Finding a crystal with a required ionisation energy among films with (110) faces

Here we search 11 films with (110) faces for one with an ionisation energy of 10.007 eV, accepting a deviation of 0.200 eV. The calculations, made one candidate at a time, use HSE06@PBE in GPAW. Before these calculations were made, the structures were relaxed with r2SCAN.

The following table gives the band gap for every candidate. These values were obtained in earlier calculations.

```
candidate     crystal structure    film  band gap (eV)
K2SiF6(110)               Fm-3m   5.7 Å          8.901
Pb2SeS(110)              P4/mmm   6.0 Å          2.073
AlPO4(110)               C222_1   5.1 Å          7.702
AlAs(110)           zinc blende  12.2 Å          1.722
MgGeP2(110)               I-42d   6.1 Å          1.270
LiMgAs(110)        half-Heusler   4.4 Å          2.267
BN(110)             zinc blende  11.5 Å          3.959
ZrSeS(110)                 Imma  10.7 Å          1.577
CsTlICl(110)               P4mm  13.7 Å          3.689
ZrO2(110)              I4_1/amd   4.2 Å          4.696
ZnSe(110)           zinc blende   8.0 Å          2.869
```

It helps to know a trend seen in earlier results for films with (110) faces: a larger band gap usually comes with a higher ionisation energy. We rely on this trend when picking candidates.

To begin with, we calculate LiMgAs(110) and find an ionisation energy of 4.936 eV.

The result lies below the target. We therefore turn to K2SiF6(110), which has a larger band gap of 8.901 eV, and obtain 10.058 eV.

This crystal meets the target within the tolerance, which concludes the search.